## Selection from crystals that contain manganese by formation energy

Target: a formation energy of -0.414 eV/atom within 0.080 eV/atom, among 12 crystals that contain manganese. Each candidate was calculated individually with PBEsol using SIESTA 5.4.2. Earlier calculations give the following values of the mean nearest-neighbour distance for the candidates.

```json
[
  {"candidate": "MnNiP", "structure": "P-62m", "mean nearest-neighbour distance (Å)": 2.25},
  {"candidate": "MnNiAsBr", "structure": "P3m1", "mean nearest-neighbour distance (Å)": 2.48},
  {"candidate": "CsMn2P2", "structure": "I4/mmm", "mean nearest-neighbour distance (Å)": 2.52},
  {"candidate": "Mn3Au3O8", "structure": "R32", "mean nearest-neighbour distance (Å)": 1.92},
  {"candidate": "MnAlMo", "structure": "I4mm", "mean nearest-neighbour distance (Å)": 2.51},
  {"candidate": "Ba2MnHgO4", "structure": "P4/mmm", "mean nearest-neighbour distance (Å)": 2.22},
  {"candidate": "MnInF4", "structure": "P-43m", "mean nearest-neighbour distance (Å)": 1.97},
  {"candidate": "MnCdSe2", "structure": "R3m", "mean nearest-neighbour distance (Å)": 2.55},
  {"candidate": "Mn2CuBiSe4", "structure": "Cm", "mean nearest-neighbour distance (Å)": 2.48},
  {"candidate": "MnCuS2", "structure": "R-3m", "mean nearest-neighbour distance (Å)": 2.19},
  {"candidate": "Mn3Co3SO5", "structure": "P31m", "mean nearest-neighbour distance (Å)": 2.01},
  {"candidate": "ZrMnO3", "structure": "R3c", "mean nearest-neighbour distance (Å)": 2.06}
]
```

Within crystals that contain manganese, earlier results link a larger mean nearest-neighbour distance to a higher formation energy in most cases. The candidates were chosen on this basis.

1. The search starts with Mn3Au3O8, which gives -0.783 eV/atom.
2. The value lies below the target. Mn3Co3SO5, whose mean nearest-neighbour distance is larger at 2.01 Å, was calculated next and gives -0.836 eV/atom.
3. Against the rule of thumb, Mn3Co3SO5 lies further from the target. Other factors than the mean nearest-neighbour distance evidently matter. The search continues. Since the value falls short of the target, MnCuS2 was taken next because of its larger mean nearest-neighbour distance of 2.19 Å. The result is -0.414 eV/atom.

With this result within the tolerance, the search is complete. It required three runs.